**Dependence of the change in volume per atom of NiPdPt2Si4 (Pm) on pressure**

The question is which pressure gives NiPdPt2Si4 (Pm) a change in volume per atom of -8.3 %, allowing 0.4 %. It is settled by PBE calculations in VASP 6.6.1. The data cover the settings 5, 10, 15 and 20 GPa and no others.

Starting at 20 GPa yields -9.0 %. Too low a value at the very first setting, which lies at one end of the range, leaves settings on one side only. Of these, 10 GPa is tried next and gives -5.1 %. The runs at 10 GPa and 20 GPa enclose the target. The next one, at 15 GPa, returns -7.2 %. Between 15 GPa and 20 GPa, which are neighbours among the available settings, the result passes through -8.3 %, yet neither run lands within the tolerance. The search ends with 20 GPa as the closest, at -9.0 %. Interpolating linearly gives about 18.1 GPa.